The task is to find the share of Se replaced by S at which PbSe (rock salt) has a longitudinal speed of sound of 3.47 km/s. A deviation of 0.02 km/s is allowed. Each run is a calculation with PBEsol, done in VASP. A calculation is possible at 0, 25, 50, 75 and 100 %, but at no other setting.

At 25 %, the first calculation gives 3.41 km/s. The value is below the target. We do not yet know the direction. A second run at 50 % gives 3.48 km/s. The result lies within the tolerance. We are done after two runs.